At what pressure is the density of SrHfSnPbO6 (Pmmm) equal to 8.680 g/cm³, within 0.030 g/cm³? MACE-MPA-0 calculations in MACE give the answer. The search is limited to 0, 3, 6, 9 and 12 GPa, as runs at other settings are not possible.

At 3 GPa the result is 8.276 g/cm³. The value so far is too low. Since pressure raises the density, the next setting is 6 GPa. It gives 8.420 g/cm³.

A straight line through the two latest runs points to about 11.4 GPa. The run at 12 GPa, closest to it, gives 8.683 g/cm³. Close enough to the target. Search finished after three runs.

The runs, in the order in which they were carried out, are as follows.

| pressure (GPa) | density (g/cm³) |
|---|---|
| 3 | 8.276 |
| 6 | 8.420 |
| 12 | 8.683 |